For PbTe (rock salt), the biaxial strain in the (001) plane is sought at which the minimum direct gap equals 1.66 eV to within 0.01 eV. The runs were made in PySCF with PBE0. Before the values were calculated, the structures were relaxed with PBEsol. Calculations can be carried out only at the following settings: -2, -1, 0, +1 and +2 %.

A first run was made at -2 %, giving 1.59 eV.

As the value from the first run, made at the edge of the available settings, was too low, only settings on one side are left to be considered. The run with -1 % gives 1.66 eV. As the target is reached within the tolerance, the search is stopped. Two runs were made in all.